Search among crystals of space group Imm2 for a target mean nearest-neighbour distance

The question was which of 14 crystals of space group Imm2 has a mean nearest-neighbour distance of 2.549 Å, within 0.030 Å. We calculated the mean nearest-neighbour distance for one candidate at a time with CHGNet 0.3.0 in the chgnet package. We used the known mean atomic mass of the candidates, listed here.

| candidate | mean atomic mass (u) |
|---|---|
| AlIn2SbP2 | 73.4 |
| MgCdHg3S5 | 89.9 |
| BaSrZnO3 | 56.4 |
| TiVO4 | 27.1 |
| AlGa2SbAs2 | 73.0 |
| Mg2ZnCd4HgTe8 | 111.6 |
| SnPb2Te2Se | 144.5 |
| Cd3Se2S | 87.9 |
| K4HfCO6 | 36.9 |
| GaIn4As5 | 90.4 |
| In2Se3 | 93.3 |
| In2Te3 | 122.5 |
| CoNiIrSi6 | 53.2 |
| In2S3 | 65.2 |

Among crystals of space group Imm2, a higher mean atomic mass had mostly gone with a larger mean nearest-neighbour distance in earlier results, and we chose candidates accordingly. The first candidate was In2Se3, and its mean nearest-neighbour distance came out as 2.606 Å. Too high. The next candidate, Cd3Se2S, had a lower mean atomic mass of 87.9 u and came out at 2.613 Å. This went the wrong way for Cd3Se2S, contrary to the rule of thumb. Clearly the mean atomic mass did not account for everything, and the search continued. Since the result was too high, we chose AlGa2SbAs2, with a lower mean atomic mass (73.0 u). Its result was 2.516 Å. Joining the last two results by a straight line gave a mean atomic mass of about 78.1 u. We took AlIn2SbP2, the nearest remaining candidate at 73.4 u, and got 2.530 Å. The result was within the tolerance, and the search ended with this crystal.